At which pressure does NaTi2BiO6 (P4mm) have a lattice parameter a of 5.3596 Å, within 0.0030 Å? The calculations below, done with LDA in VASP, answer this. The setup allows runs at 0, 2, 4 and 8 GPa and at no other settings.

I started at 8 GPa, which gives 5.3293 Å. The value so far is too low. Since pressure usually shortens the lattice parameters, the next run was 4 GPa, which gave 5.3590 Å. 4 GPa gives 5.3590 Å, which meets the target. The search took two runs.